Using optB88-vdW in VASP, we look through 14 crystals of space group P4/mmm one by one for a mean nearest-neighbour distance of 2.774 Å, within 0.050 Å.

We already have the mean atomic mass for all the candidates. It is given in the table below.

```
candidate  mean atomic mass (u)
KFeF3                      30.4
Rb2BrCl                    71.6
CdPbI4                    137.9
HfPbSO2                    89.9
RhRe                      144.6
CuPd2Sn                    98.8
Ba2TiSnO6                  53.7
TaNbN2                     75.5
Ca2GaSbO6                  36.8
Sn2TeSe                   111.0
GaRh5P                     87.9
TaWN2                      98.2
TaCrN2                     65.2
InMo3                     100.7
```

For crystals of space group P4/mmm, previous results suggest that the mean nearest-neighbour distance is usually larger when the mean atomic mass is higher. This steers the search.

We start with GaRh5P, which gives 2.486 Å.

Since the value is too low, a crystal with a higher mean atomic mass comes next. That is Sn2TeSe, at 111.0 u, and it yields 3.124 Å.

The last two results, taken on a straight line, reach the target at a mean atomic mass of approximately 98.3 u. The candidate closest to this value is TaWN2 (98.2 u), for which the result is 2.195 Å.

From a straight line through the last two results, the mean atomic mass we want is about 106.2 u. The nearest remaining candidate is InMo3 (100.7 u), giving 2.755 Å.

That makes this the crystal we were after, and the search is complete.